**Selecting from crystals of space group C2/m by Debye temperature**

Among 12 crystals of space group C2/m, one with a Debye temperature of 206.94 K (tolerance 20.00 K) is sought. Each candidate is calculated separately, PET-MAD-S 1.6 in UPET.

The candidates and their mean nearest-neighbour distances, as found in earlier calculations, are as follows.

| candidate | mean nearest-neighbour distance (Å) |
|---|---|
| NbWSi2Ge2 | 2.66 |
| NbW2Mo3 | 2.74 |
| Pb6Te3Se2S | 3.12 |
| HfW3N4 | 2.18 |
| Sn6Te3Se2S | 3.04 |
| Ge3SnS4 | 2.60 |
| Zr5TiN6 | 2.24 |
| Mg3SbAs | 2.72 |
| ZrHf5C2N4 | 2.26 |
| SnBiSbTe4 | 3.04 |
| WSn2O5 | 1.95 |
| Zr4Nb3N7 | 2.22 |

For crystals of space group C2/m, earlier results link mean nearest-neighbour distance and Debye temperature: where the mean nearest-neighbour distance is larger, the Debye temperature is mostly lower. This sets the order of the search.

1. First candidate: Pb6Te3Se2S, Debye temperature 173.71 K.
2. To bring the value up, Sn6Te3Se2S is chosen for its smaller mean nearest-neighbour distance (3.04 Å). Result: 208.83 K.

This crystal meets the target within the tolerance. The search stops here.